# Adjustment of the mean nearest-neighbour distance of Li2Fe2AsP (P4mm) by variation of the biaxial strain in the (110) plane

For Li2Fe2AsP (P4mm), the biaxial strain in the (110) plane is to be found at which the mean nearest-neighbour distance comes to 2.3868 Å, with a tolerance of 0.0008 Å. The runs are done with MACE-MPA-0 in MACE. Runs can be performed at the following settings only: 0, +1, +2 and +3 %.

The first run is made at +3 %, and 2.4025 Å is obtained. It is known that stretching a crystal usually moves its atoms apart. With the current value too high, the search was therefore moved to +2 %, which gave 2.3972 Å. About 0.0 % is obtained as a linear estimate from the last two runs. 0 % is the nearest setting available, and 2.3864 Å is found there. With this, the target of 2.3868 Å is met within the tolerance, and the search is ended.